**Tuning the width of the top valence band of PbTe (rock salt) through the pressure**

I wanted to find the pressure at which PbTe (rock salt) has a width of the top valence band of 2.56 eV (tolerance 0.06 eV), so I ran the unnamed code with PBEsol at several settings. The settings available to me are -2, 0, 2.1, 4.5 and 9 GPa, and nothing in between.

Starting at 0 GPa, I got a value of 2.86 eV. The value was above the target. Since a single run doesn't show the direction, I made a second one at 2.1 GPa, which gave 3.13 eV. The last two runs, joined by a straight line, point to about −2.3 GPa. I went with −2 GPa, the closest I could do, which gave 2.56 eV. This is close enough to 2.56 eV, and the search ended with that run.